Search among crystals that contain antimony for a given density

The question is which of 14 crystals that contain antimony has a density of 5.191 g/cm³, within 0.100 g/cm³. I calculate the density with PBE in VASP 6.6.1, one candidate at a time. The mean atomic mass is already known for every candidate and is listed below.

```
candidate              mean atomic mass (u)
ZnCdSn2Sb4 (Aem2)                     112.8
ZnTlCuSb2 (Pmmm)                      115.4
CsK3Cd2Hg2Sb4 (P2/m)                  113.6
Lu2Ga2SbAsP2 (Pmm2)                    93.5
AlGaInSb3 (P3m1)                       96.1
SrDyCdSbO6 (F-43m)                     58.0
GdCuSb2 (P4/nmm)                      116.1
ScGe2Sb3Te4Se4 (C222)                  98.7
SrAg4Sb2 (R-3m)                       108.9
AlGaSbN (Pm)                           58.1
Al6GaSbAs6 (R3m)                       57.4
Al5Ga3Sb7As (P1)                       79.5
In5Sb2As3 (R3m)                       104.2
Al3Ga4InSb8 (P3m1)                     90.5
```

I picked the candidate using earlier results for crystals that contain antimony, where the density is mostly higher when the mean atomic mass is higher.

Starting with SrAg4Sb2, I obtain a density of 7.544 g/cm³. The value lies above the target, which points to a lower mean atomic mass. The next candidate is AlGaSbN, with 58.1 u, and it yields 5.138 g/cm³. That matches the target of 5.191 g/cm³, and the search ends after two runs.